## Screening crystals of space group Fd-3m for a target electronic permittivity

Task: find which of 9 crystals of space group Fd-3m has an electronic permittivity of 4.95, within 0.10. The electronic permittivity is calculated for one candidate at a time with PBE in VASP. Each candidate's minimum direct gap, as obtained in earlier calculations, is given here.

| candidate | minimum direct gap (eV) |
|---|---|
| Sr2Ta2O7 | 1.6 |
| Sc2Ti2O7 | 2.3 |
| TiO2 | 3.2 |
| CO2 | 3.8 |
| Y2Hf2O7 | 3.3 |
| Ca2Ta2O7 | 2.3 |
| GeO2 | 2.6 |
| CsAlO2 | 4.3 |
| SiO2 | 5.4 |

Earlier results for crystals of space group Fd-3m indicate that those with a larger minimum direct gap mostly have a lower electronic permittivity, and the search uses this.

Starting with TiO2, the result is 3.22. Next, with a smaller minimum direct gap: Sr2Ta2O7 (1.6 eV), giving 4.95. This crystal is the match, found after two runs.